### Formation energy of crystals that contain strontium: search for a target value

The search looks among 12 crystals that contain strontium for one with a formation energy of -3.42 eV/atom, within 0.10 eV/atom. Candidates are calculated one by one with PBE in CP2K. The table lists the volume per atom of each candidate from earlier calculations.

| candidate | volume per atom (Å³) |
|---|---|
| SrZrTiPbO6 (I-4) | 13.5 |
| Ba6Sr6Pb4SO3 (Fmm2) | 34.4 |
| SrIn2Si2 (I4/mmm) | 25.2 |
| SrZrTeO2 (P4/mmm) | 21.8 |
| BaSrHf2O6 (P4/mmm) | 14.4 |
| BaSrZn2Ge2 (P-6m2) | 27.2 |
| Sr3CaAs2H2 (Fmmm) | 26.0 |
| Sr2TiRuO6 (P4/mcc) | 12.4 |
| BaSrTiPbO6 (Pmm2) | 15.0 |
| Sr2ZrHfO6 (P4/mmm) | 14.4 |
| Sr2TiBiO6 (P4/mmm) | 14.7 |
| SrZn2As2 (P4/nmm) | 22.0 |

For crystals that contain strontium, earlier results link the volume per atom to the formation energy: where the volume per atom is larger, the formation energy is mostly higher. The choice of candidates follows this.

The search starts with Ba6Sr6Pb4SO3, which gives -1.31 eV/atom. The result exceeds the target. SrZrTeO2, whose volume per atom is smaller at 21.8 Å³, follows and gives -2.19 eV/atom. With the value too high, the next candidate is BaSrHf2O6, with a smaller volume per atom (14.4 Å³). It yields -3.41 eV/atom. This crystal meets the target of -3.42 eV/atom, so the search stops here.